Out of 9 crystals of space group R3m that contain oxygen, which one has a minimum direct gap of 3.3 eV, within 0.1 eV? We calculate minimum direct gap one candidate at a time with WC in ABINIT. The geometries come from an earlier relaxation with PBEsol. We already have the mean atomic mass for every candidate, listed below.

```
candidate  mean atomic mass (u)
AlInO3                     38.0
ZrTiPb2O6                  64.9
AgCNO                      37.5
LiCNO                      12.2
MgZnO2                     30.4
KCNO                       20.3
MgScGaO4                   29.0
NaCNO                      16.3
ZnAlGaO4                   32.3
```

Here's a helpful pattern: among crystals of space group R3m that contain oxygen, the mean atomic mass and the minimum direct gap tend to move in opposite directions. A higher mean atomic mass mostly means a smaller minimum direct gap.

First up is MgZnO2: 1.7 eV.

This is too low. A crystal with a lower mean atomic mass is next. This is LiCNO, with a mean atomic mass of 12.2 u. It gives 4.9 eV.

A straight line through the last two results puts the target at a mean atomic mass of about 21.3 u. The closest remaining candidate is KCNO, at 20.3 u, and it gives 4.9 eV.

The value being too high, the search turns to MgScGaO4, which has a higher mean atomic mass (29.0 u). Its calculated value is 3.3 eV.

That's on target: MgScGaO4 gives 3.3 eV, and it took four runs in total.